A search over the share of Ga replaced by Al for a target mean nearest-neighbour distance of GaInSe2 (single layer)

This search targets a mean nearest-neighbour distance of 2.571 Å (within 0.001 Å) for GaInSe2 (single layer) by varying the share of Ga replaced by Al. All runs use SevenNet-0 in SevenNet 0.13.0. The settings available to me were 0, 33.3, 66.7 and 100 %, and I have no results in between.

My first run, at 33.3 %, gives 2.576 Å. This is too high, and a single run does not show which direction to take, so I run a second calculation at 66.7 %. It gives 2.571 Å. This matches the target of 2.571 Å within the tolerance, so I stopped the search after two runs.